### Screening of films with (110) faces for a prescribed electron affinity

Which of 13 films with (110) faces has an electron affinity of 4.1 eV, within 0.1 eV? Candidates are calculated one after another with PBE+D3 in GPAW. All structures had been relaxed with PBEsol before the values were calculated. Values of band gap already calculated for the candidates are collected in the following table.

```
candidate,crystal structure,film,band gap (eV)
HgS(110),zinc blende,18.7 Å,0.281
InCuSe2(110),I-42d,8.2 Å,0.677
Ga2AsP(110),I-42d,13.7 Å,0.841
CdTe(110),zinc blende,6.9 Å,1.542
ZnSnP2(110),I-42d,7.9 Å,0.681
Zn3TeSe2(110),–,"12 Å, Te at the surface",1.499
AlAs(110),zinc blende,6.0 Å,0.264
LiCl(110),rock salt,9.0 Å,5.106
MgCdSe2(110),I-42d,17.0 Å,1.866
InAs(110),zinc blende,8.6 Å,0.873
SnC(110),zinc blende,"8.9 Å, H-capped",1.827
CdO(110),zinc blende,10.8 Å,0.449
ZnSnSbAs(110),–,"9 Å, As at the surface",0.307
```

Earlier results for films with (110) faces show that those with a larger band gap mostly have a smaller electron affinity. This is used to guide the choice of candidates. The first candidate is Ga2AsP(110), with an electron affinity of 4.3 eV. The result is too high. InAs(110), whose band gap is larger at 0.873 eV, follows and gives 4.0 eV. This crystal is therefore the one that was sought, and the search ends.